At which pressure does the lattice parameter c of ZnAg6Sn (Pmm2) come to 4.986 Å, within a tolerance of 0.008 Å? This is established through calculations with PET-MAD-S 1.6 using UPET 0.3.1. The set of permitted settings comprises 0, 2.5, 5 and 10 GPa and nothing beyond these.

The search begins at 2.5 GPa, where the result is 5.006 Å.

It is known that pressure usually shortens the lattice parameters. As the value at this stage is too high, the search proceeds to 10 GPa, which gives 4.901 Å.

The last two runs, joined by a straight line, indicate the target at roughly 3.9 GPa. The closest setting that can be used is 5 GPa, where the result is 4.967 Å.

The settings 2.5 GPa and 5 GPa are adjacent among those available, and the target of 4.986 Å lies between their results, yet neither result falls within the tolerance. The closer of the two is 5 GPa, with 4.967 Å. Linear interpolation between the two results places the target at about 3.8 GPa.